**Searching crystals of three elements for a target minimum direct gap**

Which of these 15 crystals of three elements comes to a minimum direct gap of 3.75 eV, within 0.20 eV? Each is calculated in turn with mBJ using VASP. All structures were taken after a relaxation with PBE.

Below, the mean atomic mass is listed for each candidate. These values are already known.

| candidate | structure | mean atomic mass (u) |
|---|---|---|
| Ta2Pb2O7 | Fd-3m | 80.8 |
| Li5HfP3 | C2/c | 34.0 |
| YAl2N3 | Immm | 30.8 |
| Na2AuP | Cmcm | 68.5 |
| ZnCdTe2 | R3m | 108.2 |
| Ga4PN3 | P-43m | 44.0 |
| MgBeO2 | P3m1 | 16.3 |
| MgCuP | Pnma | 39.6 |
| NaInO2 | R-3m | 42.5 |
| Mg5Te3Se2 | R3m | 66.2 |
| SiGeO4 | F-43m | 27.5 |
| B2TeS2 | I4_1md | 42.7 |
| Ge2SiN4 | Cc | 32.8 |
| Sc2GaN3 | P-3m1 | 33.6 |
| AlInO3 | R32 | 38.0 |

Within crystals of three elements, earlier results link a higher mean atomic mass to a smaller minimum direct gap in most cases. This points the search to the next candidate.

First comes Li5HfP3, whose minimum direct gap is 1.52 eV. This is too low, so a crystal with a lower mean atomic mass is next: MgBeO2, with 16.3 u. It gives 5.93 eV. A straight line through the last two results puts the target at a mean atomic mass of about 25.0 u. Of the remaining candidates, SiGeO4 comes nearest, with 27.5 u, and it gives 6.70 eV. The calculation for SiGeO4 moved away from the target. The mean atomic mass is therefore not the only guide, but the search goes on. To lower the result, we choose Sc2GaN3, whose mean atomic mass of 33.6 u is higher. The calculation gives 2.85 eV. The last two results, joined by a straight line, reach the target at a mean atomic mass of about 32.2 u. Next comes Ge2SiN4, the closest left at 32.8 u, which gives 3.59 eV. Its value matches the target of 3.75 eV within the tolerance, so this is the crystal the search looked for.